# Matching a wanted formation energy within a set of crystals that contain aluminium

We search among 9 crystals that contain aluminium for one with a formation energy of -2.6085 eV/atom. A difference of 0.1000 eV/atom is allowed. Each candidate is calculated in turn with PBE in VASP.

The volume per atom of every candidate is known from earlier calculations. Here they are.

| candidate | volume per atom (Å³) |
|---|---|
| MnAlInNi (P4/mmm) | 14.58 |
| YSc2Al3N6 (P2/m) | 11.13 |
| La2Al6NiPd (P4mm) | 19.98 |
| Al3GaB2As4P2 (Cm) | 19.10 |
| LaLuAl2O6 (R3) | 10.78 |
| Al3Ga2InSb6 (P1) | 31.08 |
| MnAl3O6 (R3) | 9.15 |
| NdAl4Fe4Ni4 (I4/mmm) | 13.67 |
| LaCrAl4 (Pmma) | 19.33 |

Earlier results hold a useful hint for crystals that contain aluminium. Those with a larger volume per atom tend to have a higher formation energy. So the volume per atom guides the search.

First we calculate Al3GaB2As4P2. Its formation energy is -0.2066 eV/atom. The result is too high. A crystal with a smaller volume per atom should help. We choose MnAl3O6, at 9.15 Å³, and get -2.6230 eV/atom. This crystal meets the target of -2.6085 eV/atom. The search ends after two runs.